For TiAl (P4/mmm), the pressure is varied until the maximum zone-centre phonon frequency without LO shift is within 2.0 cm⁻¹ of 318.8 cm⁻¹. All runs use PBEsol in Quantum ESPRESSO 7.5. Calculations are available only at 0, 2, 4, 6 and 8 GPa.

A first calculation at 0 GPa gives 309.8 cm⁻¹.
After the first run, at a boundary setting, the value fell short of the target. The search continues on the one remaining side with 2 GPa, which yields 319.3 cm⁻¹.
The result matches 318.8 cm⁻¹ within the tolerance. The search ends after two runs.
An exact value of 318.8 cm⁻¹ corresponds, by interpolation, to about 1.89 GPa.